At which pressure does the volume per atom of Hf2TaVSi4 (Pmmm) reach 15.86 Å³, within 0.07 Å³? This section answers the question with PET-MAD-S 1.6 calculations in UPET. Calculations are available only at 0, 3, 6 and 12 GPa.

The initial run is made at 3 GPa and gives 15.51 Å³. So far the value is too low. It is known that pressure lowers the volume per atom. The next run accordingly used 0 GPa and obtained 15.90 Å³. This satisfies the tolerance around the target 15.86 Å³, and the search concludes after two runs. By interpolation between the runs, the setting for exactly 15.86 Å³ is about 0.31 GPa.